Which of these 10 crystals of space group I-4 reaches a formation energy of −2.216 eV/atom, within 0.070 eV/atom? We find out by running PBEsol in GPAW on one candidate after another. Here is the volume per atom for each candidate, taken from earlier calculations.

```
candidate   volume per atom (Å³)
SbPS4                      22.92
Na2AlBSe4                  22.61
TlCuSn2P4                  23.44
V2AsPO8                    17.57
MgCdSi2As4                 23.53
ZnAl2S4                    20.39
Li2GePbS4                  23.74
BaCdWMoO8                  14.27
MgHgPb2As4                 29.30
CdHgSnSe4                  27.67
```

For crystals of space group I-4, earlier results suggest a simple rule: a larger volume per atom mostly means a higher formation energy. We follow it here. The first candidate is Li2GePbS4, and its formation energy comes out as −0.740 eV/atom. Above the target, so we choose BaCdWMoO8, whose volume per atom of 14.27 Å³ is smaller, and obtain −2.174 eV/atom. Close enough to −2.216 eV/atom. This crystal is the one we were after.